Finding the strain along [010] under uniaxial stress that gives SnPb5Se2S4 (C2/m) a target uniaxial stress

The target here is a uniaxial stress of −1.749 GPa for SnPb5Se2S4 (C2/m), accepted within 0.200 GPa. Runs at different values of the strain along [010] under uniaxial stress are calculated with PBE in VASP until one meets it. Runs are available only at the following settings: -3, -1.5, +1.5 and +3 %.

A first run is made at +3 %. It gives 1.741 GPa. The next setting follows from the fact that more stretching needs more tensile stress. Since the value so far is too high, the run is made at +1.5 %, and the result is 0.881 GPa. From the last two runs, a linear estimate puts the target at about −3.1 %. The run is made at −3 %, the nearest available setting, and gives −1.816 GPa. That is close enough to the target of −1.749 GPa, and the search stops after three runs.

All of the runs from the steps above are collected here in the order they were carried out.

| strain (%) | uniaxial stress (GPa) |
|---|---|
| 3 | 1.741 |
| 1.5 | 0.881 |
| −3 | −1.816 |